### Target minimum direct gap among films with (100) faces

Candidates are taken from 10 films with (100) faces and calculated one by one with Quantum ESPRESSO at the PBE level, until one has a minimum direct gap within 0.10 eV of 1.73 eV.

The mean nearest-neighbour distance of each candidate is known from earlier calculations:

```
candidate         crystal structure    film  mean nearest-neighbour distance (Å)
InAlN2(100)                  Pna2_1   8.6 Å                                 1.91
LuYV2O8(100)                  I-4m2   3.6 Å                                 1.80
HfTiO4(100)                  Pmn2_1   5.9 Å                                 1.84
SnO2(100)                    rutile   7.3 Å                                 2.05
SrTiO3(100)                  I4/mcm   5.6 Å                                 1.97
TiSnO4(100)                   I-4m2   7.8 Å                                 1.93
Cd3TeSeS(100)                  Imm2   4.4 Å                                 2.58
Ba4In2Te2S5(100)             P4/mbm  12.7 Å                                 2.76
Cd2HgTe2Se(100)               I-4m2   6.9 Å                                 2.74
BaSeO4(100)                    Pnma  13.7 Å                                 1.84
```

Earlier results for films with (100) faces show that those with a larger mean nearest-neighbour distance mostly have a smaller minimum direct gap. This guides the choice of candidates. The first candidate is HfTiO4(100). Its minimum direct gap is 4.15 eV. The result exceeds the target. The next choice, Cd2HgTe2Se(100), has a larger mean nearest-neighbour distance of 2.74 Å and gives 0.97 eV. Fitting a straight line to the last two points gives a mean nearest-neighbour distance of about 2.52 Å. Cd3TeSeS(100), at 2.58 Å, is the nearest match left. It yields 1.60 eV. This is too low, so a crystal with a smaller mean nearest-neighbour distance is next: SrTiO3(100), with 1.97 Å. It gives 3.10 eV. Above target. A candidate with a larger mean nearest-neighbour distance is taken: SnO2(100), mean nearest-neighbour distance = 2.05 Å, giving 1.62 eV. Status: no match. Expected mean nearest-neighbour distance range, from the results so far and the search rule: 1.97 Å to 2.05 Å. Untried candidates in that range: none. Closest result: SnO2(100), with 1.62 eV.